## Choice of biaxial strain in the (110) plane for a target mean nearest-neighbour distance in SrRuO3 (I4/mcm)

We look for the biaxial strain in the (110) plane at which SrRuO3 (I4/mcm) has a mean nearest-neighbour distance of 2.0945 Å, within 0.0004 Å. The runs use PBEsol in VASP. Runs can be carried out at 0, +0.5, +1 and +1.5 % and at no other setting.

Starting at 0 % gives 2.0862 Å. The value so far is too low. Since stretching a crystal usually moves its atoms apart, the next run uses +0.5 %. It gives 2.0888 Å. A line through the last two points meets the target at about +1.60 %. The run at +1.5 %, the nearest setting, yields 2.0944 Å. This meets the target 2.0945 Å within the tolerance. The search ends, having taken three runs.

For reference, the runs are tabulated here in the order in which they were carried out.

```json
[
  {"strain (%)": 0, "mean nearest-neighbour distance (Å)": 2.0862},
  {"strain (%)": 0.5, "mean nearest-neighbour distance (Å)": 2.0888},
  {"strain (%)": 1.5, "mean nearest-neighbour distance (Å)": 2.0944}
]
```